# A target effective hole mass among crystals of three elements

The question is which of 12 crystals of three elements reaches an effective hole mass of 0.7 mₑ, with a tolerance of 0.1 mₑ. r2SCAN calculations in GPAW test one candidate at a time.

The following values of minimum direct gap for the candidates come from earlier calculations.

```
candidate         minimum direct gap (eV)
GaB5As6 (Pmm2)                      0.677
LiAlSe2 (R3m)                       1.292
MgHgSe2 (P6_3mc)                    0.734
CaY2Se4 (spinel)                    2.577
WSnO5 (Pmn2_1)                      1.519
Al2B3As5 (C2)                       1.944
Al2Ga3Sb5 (C2)                      1.053
Al4GaAs5 (Cm)                       2.232
ScAl3N4 (Cm)                        4.252
SrP2C (R-3m)                        1.191
K5NaTe3 (P-62m)                     1.566
ZrHf3O8 (Immm)                      4.325
```

The choice rests on earlier results for crystals of three elements, in which a larger minimum direct gap mostly comes with a larger effective hole mass. The first calculation, for Al2Ga3Sb5, gives 0.1 mₑ. Too low, so the search moves to a larger minimum direct gap. Al2B3As5, at 1.944 eV, gives 0.2 mₑ. Since the value is too low, Al4GaAs5 follows, with its larger minimum direct gap of 2.232 eV. The result is 0.2 mₑ. The result is too low. Next is CaY2Se4, whose minimum direct gap is larger at 2.577 eV, and it gives 0.8 mₑ. This crystal is the one that was looked for, so the search ends here.